# Picking a crystal from crystals that contain oxygen to match a set volume per atom

Here I look among 13 crystals that contain oxygen for one with a volume per atom of 16.56 Å³ within 0.30 Å³, calculating each candidate in turn with rev-vdW-DF2 in VASP 6.6.1.

The mean atomic mass of each candidate is already known and listed below.

| candidate | structure | mean atomic mass (u) |
|---|---|---|
| CuGeO2 | Cm | 42 |
| GeSnO2 | I4mm | 56 |
| Cd3SO6 | P2_1/m | 47 |
| CrHg2O4 | C2/c | 74 |
| CaFeCO2 | P4/mmm | 28 |
| AgBiCl2O | Cmcm | 81 |
| Sn5O6 | P2_1/c | 63 |
| HfZnGe2O5 | P3m1 | 52 |
| TiAs2O6F2 | P-3m1 | 30 |
| AuO2 | Fmmm | 76 |
| H2SeO3 | P1 | 21 |
| Cr2SCl2O | Pmm2 | 37 |
| Hg3SO6 | P3_121 | 73 |

Among crystals that contain oxygen, a higher mean atomic mass has mostly gone with a larger volume per atom in earlier results, and this guides my choice.

For Hg3SO6, my first candidate, I obtain 14.91 Å³. The result is below the target. Next I try AgBiCl2O, whose mean atomic mass is higher (81 u), and obtain 21.05 Å³. The value is too high, so the next candidate is CrHg2O4, with a lower mean atomic mass of 74 u. It yields 16.61 Å³. This crystal meets the requirement, and the search ends.